For Mg2Zn3O5 (R3m), the biaxial strain in the (10-10) plane is varied until the mean nearest-neighbour distance is within 0.001 Å of 1.983 Å. All runs use MACE-MPA-0 in MACE 0.3.16. The permitted settings are -3, -2, -1 and 0 %. No other values can be requested.

At 0 %, the first calculation yields 1.996 Å. The current value is too high. Since stretching a crystal usually moves its atoms apart, the next setting is -1 %, which gives 1.989 Å. From the last two points, a straight line predicts the target at about -1.9 %. Running at -2 %, the nearest available value, gives 1.983 Å. That lies within the tolerance, so no further runs are made.